### Band gap of GaN (wurtzite) as a function of biaxial strain in the (10-10) plane

The question here is at which biaxial strain in the (10-10) plane the band gap of GaN (wurtzite) reaches 1.973 eV, within 0.020 eV. We answer it with calculations using r2SCAN in VASP. Before these calculations, all structures had been relaxed with PBE. Keep in mind that runs exist for 0, +0.8, +1.6 and +2.4 % only.

A first calculation at +2.4 % yields 1.696 eV. The first run was made at an extreme setting, and the result was below the target. Only one side of the range is left to try. With +0.8 % the value is 1.970 eV. Since this is within the tolerance, the search is complete.